## Tuning the Fermi velocity of HfMoN2 (P-6m2) by biaxial strain in the (11-20) plane

At which biaxial strain in the (11-20) plane does the Fermi velocity of HfMoN2 (P-6m2) come to 2.621 ×10⁵ m/s, within 0.007 ×10⁵ m/s? We answer this with calculations using optB88-vdW in CP2K 2026.2. The settings available for the runs were 0, +0.5, +1 and +1.5 %, and no others.

At 0 %, the first calculation gives 2.729 ×10⁵ m/s.

With the first run at an extreme setting and its value too high, every remaining setting lies on one side of it. Of these, we take +1 % next, and it gives 2.626 ×10⁵ m/s. That is close enough to the target of 2.621 ×10⁵ m/s, and the search stops after two runs.